The aim is a transverse strain of 0.92 % for ZrO2 (Pca2_1), within 0.08 %, by changing the strain along [010] under uniaxial stress. Each setting was calculated with PBE, using Quantum ESPRESSO 7.5. Since the calculations can only be done at -3, -1.5, +1.5 and +3 %, the question really comes down to which of these settings gets closest.

A first run at +3 % gives −0.81 %. The current result is too low, and a crystal that is stretched in one direction usually shrinks across it. Putting those two together, the next setting to try was −1.5 %. It gave 0.43 %.

Drawing a straight line through the last two results puts the target at roughly −3.3 %. The closest setting I could use is −3 %, and it gives 0.87 %. This is close enough to the target of 0.92 %, and the search ends after three runs.